For Ta2W3C2N3 (Amm2), the density depends on the biaxial strain in the (010) plane. We look for the setting that gives 16.079 g/cm³, within 0.050 g/cm³, using r2SCAN in VASP 6.6.1. The available settings are limited to -4.5, -3, -1.5 and 0 %. Other settings cannot be computed.

We start at 0 %. The result is 15.375 g/cm³. Here the result is too low. Since stretching a crystal usually lowers its density, we can tell where to look rather than guess. The next run uses −3 %, and it yields 16.054 g/cm³. That value is near enough to the target, so we stop after two runs.